Matching a wanted ionisation energy across films with (010) faces

Which of 13 films with (010) faces has an ionisation energy of 6.633 eV, within 0.070 eV? We calculate the ionisation energy for one candidate at a time, with PBEsol in VASP.

Earlier calculations give the band gap of each candidate. The table lists them.

| candidate | crystal structure | film | band gap (eV) |
|---|---|---|---|
| Si2N2O(010) | Cmc2_1 | 11.0 Å | 3.12 |
| AlGaB2N4(010) | Cm | 7.1 Å | 2.07 |
| TeO2(010) | P2_12_12_1 | 9.9 Å | 2.86 |
| Si3Ge(010) | Pmc2_1 | 20.1 Å, H-capped | 0.45 |
| MgGeN2(010) | Pna2_1 | 16.6 Å | 2.25 |
| Si2As2O(010) | Cmc2_1 | 12.6 Å | 0.51 |
| Zn2SeS(010) | Cm | 7.8 Å | 2.18 |
| Cd2SeS(010) | Pmc2_1 | 14.6 Å | 1.05 |
| Mg2Zn2Te3S(010) | Cm | 4.3 Å | 2.74 |
| MgZnO2(010) | C2/m | 6.0 Å | 1.02 |
| VTlO3(010) | Pbcm | 21.9 Å | 2.64 |
| Cu2BrCl(010) | Pmc2_1 | 19.9 Å | 0.80 |
| Sn2TeS(010) | Cm | 4.3 Å | 1.11 |

For films with (010) faces, earlier results link the two properties: when the band gap is larger, the ionisation energy is mostly higher. We choose candidates with this in mind. The first candidate is Si3Ge(010). Its ionisation energy comes out as 4.287 eV. The value falls short. We choose Si2N2O(010), whose band gap of 3.12 eV is larger. The calculation yields 6.617 eV. This is within the tolerance of the target, and the search stops after two runs.